At which strain along [11-20] under uniaxial stress does the density of Zr3HfTi2N6 (P-3m1) come to 7.90 g/cm³, to within 0.01 g/cm³? Calculations with PBEsol in VASP are used to answer this. Calculations are available only at the following settings: 0, +1, +2 and +3 %.

The search begins at 0 %, where the result is 8.02 g/cm³. So far the result is too high. It is known that stretching a crystal usually lowers its density. The search therefore moves to +2 %, which yields 7.94 g/cm³. Linear estimation from the two latest results suggests a setting of about +3.0 %. The nearest one available, +3 %, returns 7.90 g/cm³. This is close enough to the target of 7.90 g/cm³ to satisfy the tolerance. The search therefore ends, having required three runs.